The goal: among 10 crystals that contain zirconium, find a density of 17.7 g/cm³. Within 0.3 g/cm³ is fine. The density comes from PET-OMAD-S, run in UPET, candidate by candidate. The table lists the mean atomic mass for each candidate. We have those numbers already.

```
candidate     structure  mean atomic mass (u)
ZrTiSiGe             Pm                    60
ZrTi              P-3m1                    70
ZrHfSiN3           I4mm                    57
ZrAlAu     half-Heusler                   105
ZrHf5N6            C2/m                    89
Zr4HfCN4           Imm2                    61
ZrSi5Ge5C            Cm                    51
ZrSi               Cmmm                    60
ZrPt3        Cu3Au type                   169
ZrHf2TaN4          R-3m                    86
```

Here is a useful trend. Among crystals that contain zirconium, when the mean atomic mass is higher, the density is mostly higher too. Earlier results show this. We follow it.

We start with ZrAlAu. Its density comes out at 8.6 g/cm³.

That's below the target. We go for a higher mean atomic mass: ZrPt3, with 169 u. Result: 17.6 g/cm³.

That is close enough to 17.7 g/cm³. We are done after two runs.